Which biaxial strain in the (001) plane brings the in-plane stress of AlP (zinc blende) to 2.310 GPa, within 0.300 GPa, can be answered with PBE calculations in SIESTA, and that is what was done here. The calculations can only be done at -2, -1, +1 and +2 %, not at values in between.

Starting at -2 %, the calculation yields -2.659 GPa. The value so far is too low, and since more stretching needs more tensile stress, the next setting to try is +1 %, which gives 1.222 GPa. Drawing a straight line through the two most recent points puts the target near +1.8 %, so the next run is at +2 %, the closest setting available, and it yields 2.361 GPa. This is close enough to the target of 2.310 GPa, and the search ends after three runs.

The table below lists every run from the steps above, in the order they were carried out.

| strain (%) | in-plane stress (GPa) |
|---|---|
| -2 | -2.659 |
| 1 | 1.222 |
| 2 | 2.361 |